The mean nearest-neighbour distance of WMoSe4 (single layer) is to be brought to 2.5457 Å, with a tolerance of 0.0010 Å, by varying the biaxial strain in its plane. All values are obtained from r2SCAN calculations in VASP 6.6.1. It is assumed that runs are possible at 0, +1, +2 and +3 % and at no other settings.

First, the calculation is carried out at 0 %. The result is 2.5318 Å. The next setting is fixed by the observation that stretching a crystal usually moves its atoms apart. As the present value is too low, the run is made at +1 %. It gives 2.5384 Å. A straight line through the last two runs reaches the target at about +2.1 %. The nearest available setting is +2 %, which gives 2.5453 Å. This meets the target: at +2 %, the value is 2.5453 Å.